Calculations at the PBE level in GPAW 26.7.0 with local orbitals are used here to find, one by one, which of 10 crystals that contain zinc has a band gap of 1.4 eV, within 0.1 eV. As input, the calculations used structures previously relaxed with PBEsol. For all candidates the mean atomic mass is known in advance, as the table shows.

| candidate | mean atomic mass (u) |
|---|---|
| MgZnTe2 (P3m1) | 86.2 |
| MgZnGeO3 (P3m1) | 35.1 |
| ZnO (zinc blende) | 40.7 |
| ZnSe (zinc blende) | 72.2 |
| CaZnC2O6 (R-3) | 22.5 |
| MgZnHgTe3 (Imm2) | 112.2 |
| ZnS (zinc blende) | 48.7 |
| MgZnGeSnO6 (R3) | 37.7 |
| ZnBeS2 (P-4m2) | 34.6 |
| MgZnHg2Se4 (I-42m) | 100.8 |

For crystals that contain zinc, earlier results indicate that band gap mostly falls where mean atomic mass is higher. The search uses this to pick candidates.

1. A first calculation on ZnS yields 2.2 eV.
2. Since the result is too high, ZnSe is chosen next for its higher mean atomic mass of 72.2 u, and it gives 1.4 eV.

Here the result is within the tolerance around the target 1.4 eV, so this is the crystal sought.